Among 17 crystals that contain antimony, the search is for a crystal with an effective hole mass of 0.34 mₑ, allowing 0.03 mₑ. Each candidate's effective hole mass is computed in turn with r2SCAN+D3(BJ) in VASP 6.6.1. The table below lists the candidates together with their band gap, as obtained in earlier calculations.

```
candidate,band gap (eV)
Sc2SbAsTe2Se4 (Pm),0.55
InSbS (Pm),1.08
Sb4Se3S3 (Pmn2_1),1.19
Bi2Sb2Te5Se (R3m),0.47
InBi2SbTe6 (Cm),0.48
Sb6Te4Se4S (Cm),0.37
Bi2Sb2TeSe2S3 (Pm),0.55
ScSb3Te2Se4 (Cm),0.75
Bi5SbTe2S7 (Cm),0.67
Sb4Te3S3 (P2_1/m),0.57
Al4SbAs3 (P-43m),1.07
BiSbTeSe2 (Cm),0.47
Al8Sb4As3P (I-4m2),1.01
Sb4Se3S3 (P2_1/m),1.00
BiSb3Te2Se4 (Cm),0.65
SbAs3Se6 (Pmc2_1),0.61
Bi5Sb3Se12 (Pm),1.10
```

Previous results for crystals that contain antimony reveal that the band gap and the effective hole mass tend to rise together, those with a larger band gap mostly having a larger effective hole mass. This helps to narrow the search.

The search starts with InSbS, which gives 1.10 mₑ. The last result lies above the target, which points to a crystal with a smaller band gap. Bi2Sb2Te5Se, at 0.47 eV, produces 0.17 mₑ. Linear estimation gives a band gap of about 0.58 eV for the target. Among the candidates left, Sb4Te3S3 lies nearest at 0.57 eV, and its result is 0.54 mₑ. Since the value is too high, the next candidate should have a smaller band gap. InBi2SbTe6, with 0.48 eV, gives 0.35 mₑ. The result identifies this crystal as the one sought, which concludes the search.